Calculations with PET-OMAD-S in UPET determine the strain along [001] under uniaxial stress at which Li3Au (Fm-3m) has a transverse strain of -1.34 %, to within 0.10 %. Runs are available only at -3, -1.5, +1.5 and +3 %.

At -1.5 % the result is 0.71 %. The last result was too high. Given that a crystal that is stretched in one direction usually shrinks across it, +1.5 % is chosen next. It yields -0.69 %. The last two runs, joined by a straight line, put the target near +2.9 %. The run at +3 %, the closest setting available, gives -1.37 %. This meets the target of -1.34 % within tolerance, so no further runs are needed.

Runs, in order of execution:

| strain (%) | transverse strain (%) |
|---|---|
| -1.5 | 0.71 |
| 1.5 | -0.69 |
| 3 | -1.37 |